Which of 10 crystals of space group P-4m2 has an effective electron mass of 0.55 mₑ, within 0.02 mₑ? The effective electron mass is calculated with r2SCAN in GPAW, one candidate at a time. The table below lists the band gap for each candidate, taken from earlier calculations.

| candidate | band gap (eV) |
|---|---|
| LiIn3As2Se2 | 0.778 |
| Al4As3P | 1.702 |
| AlInSbP | 0.571 |
| HfSiO4 | 3.155 |
| YGaN2 | 0.784 |
| Al2BiAs | 0.580 |
| LiGa3As2Se2 | 1.217 |
| NaHfCuN2 | 0.659 |
| CsKMgTe2 | 1.805 |
| ZrHf3O8 | 4.969 |

Within crystals of space group P-4m2, earlier data show that crystals with a larger band gap mostly also have a larger effective electron mass. This is used to direct the search.

The first candidate is ZrHf3O8, whose effective electron mass comes out as 1.06 mₑ. This is too high, so a crystal with a smaller band gap is taken next: CsKMgTe2, whose band gap is 1.805 eV. It gives 0.27 mₑ. By a linear estimate from the last two results, the target corresponds to a band gap of about 2.926 eV. The nearest remaining candidate is HfSiO4, at 3.155 eV. It gives 0.37 mₑ. Status: no match. Wanted band gap: between 3.155 eV and 4.969 eV, as inferred from the results so far and the search rule. Untried candidates in that range: none. Closest result: HfSiO4, 0.37 mₑ.